# The biaxial strain in the (11-20) plane at which Zr5HfN6 (P-6m2) attains a chosen mean nearest-neighbour distance

We next determine the biaxial strain in the (11-20) plane that gives Zr5HfN6 (P-6m2) a mean nearest-neighbour distance of 2.2961 Å, within 0.0010 Å, through a series of PET-OMat-S calculations in UPET 0.3.1. Runs are available at -2.4, -1.2, 0, +1.2 and +2.4 % and at no other settings.

At +2.4 %, the starting point, the result is 2.2992 Å.

The value so far is too high. Since stretching a crystal usually moves its atoms apart, the next run moved to +1.2 %, which gave 2.2961 Å. This is within the tolerance of the target value, so the search ends here after two runs.